Runs in VASP 6.6.1 with r2SCAN-L are used to find the biaxial strain in the (0001) plane at which the mean nearest-neighbour distance of NiPdO2 (R-3m) comes to 1.950 Å, to within 0.001 Å. Runs are possible only at -1, -0.5, 0, +0.5 and +1 %.

First run at 0 %: the result is 1.952 Å. −1 % is tried next because the value so far is too high and stretching a crystal usually moves its atoms apart. The result is 1.948 Å. The last two runs, joined by a straight line, point to about −0.50 %. The run is made at −0.5 %, the nearest setting, and gives 1.950 Å. That is within the tolerance, so the search ends here.